I wanted to find the strain along [100] under uniaxial stress at which TaCoIrRu (Pmmm) has a mean nearest-neighbour distance of 2.681 Å, give or take 0.001 Å, and used r2SCAN in VASP to get there. I can only run the calculations at -1.6, -0.8, 0, +0.8 and +1.6 %, so the answer has to come from one of those settings.

At 0 % the first calculation gives 2.677 Å. So far the value is too low. We know that stretching a crystal usually moves its atoms apart, so the next setting I tried was +0.8 %. It gave 2.683 Å. So the search ends without a match. The neighbours 0 % and +0.8 % straddle 2.681 Å, and neither is close enough. I would report +0.8 %, which gave 2.683 Å, and note that a linear estimate places the target near +0.53 %.